The task is to find the share of Si replaced by Sn at which SiGe (zinc blende) has a Poisson's ratio of 0.342, within 0.003. The runs use GFN1-xTB in tblite 0.8.0. Only the following settings are available: 0, 25, 50 and 75 %.

Starting at 0 %, the result is 0.281. Result of the first run: too low, at an extreme setting. That leaves the settings on one side only. Next: 25 %, which gives 0.312. The straight line through the last two points meets the target near 49 %. Next, then, is 50 %, with 0.333. Right direction, too short a step: 75 % is tried next and gives 0.342. Here the result meets the target of 0.342 within the tolerance, and the search is finished.